Mean nearest-neighbour distance of ReMo (Cmm2) as a function of pressure, and where it meets the target

The question here is at which pressure the mean nearest-neighbour distance of ReMo (Cmm2) reaches 2.708 Å, within 0.001 Å. I answered it with PBE calculations in VASP. Keep in mind that we can run it at 0, 3, 6 and 9 GPa, and at no other setting.

The first run was at 6 GPa, with a result of 2.693 Å. The value so far is too low. Since pressure usually brings the atoms closer together, the next setting belongs on the side that corrects this, so I tried 3 GPa, which gives 2.700 Å. A straight line through the last two runs reaches the target at about −0.4 GPa. The nearest setting available is 0 GPa, which gave 2.708 Å. That meets the target within the tolerance, so there was no need to go further. In all, the search used three runs.